A crystal with the wanted ionisation energy among films that contain arsenic

Among 13 films that contain arsenic, I'm looking for one whose ionisation energy comes to 5.18 eV, within 0.04 eV. Method: PBE in GPAW, one candidate per run.

We already have the band gap for all candidates from earlier calculations:

```
candidate        crystal structure                     film  band gap (eV)
AlAs(10-10)               wurtzite                    3.5 Å           2.38
AlIn2As3(100)                I-4m2                    4.3 Å           1.55
Al3SbAsP(11-20)               P3m1                    4.1 Å           1.87
AlGaInAs3(100)                Imm2                    8.3 Å           1.05
Al2GaAsP2(010)                Imm2                    5.9 Å           0.34
AlB2AsP2(11-20)               P3m1                    8.7 Å           0.52
In2SbAs(11-20)                P3m1                    4.5 Å           1.56
In2BiAs(110)                     –  10 Å, As at the surface           0.18
Al2GaSbAs2(100)              I-4m2                    4.2 Å           1.19
Al3As2N(100)                 I-4m2                    3.8 Å           0.98
AlInAsP(11-20)                 R3m                   12.4 Å           1.08
LuYBiAs(11-20)                 R3m                    4.2 Å           0.70
AlBAs2(11-20)                  R3m                    7.4 Å           0.72
```

The choice leans on earlier results for films that contain arsenic, where a larger band gap has mostly meant a higher ionisation energy.

Candidate 1 is AlBAs2(11-20), with an ionisation energy of 5.11 eV.

That's too low, so next is a crystal with a larger band gap: Al3As2N(100), at 0.98 eV. It gives 4.88 eV.

Against the rule of thumb, Al3As2N(100) moved away from the target. Band gap is a guide, not the whole story. To raise the value, a crystal with a larger band gap is taken: AlIn2As3(100), at 1.55 eV. Its result is 5.18 eV.

That is the one. Finished after three runs.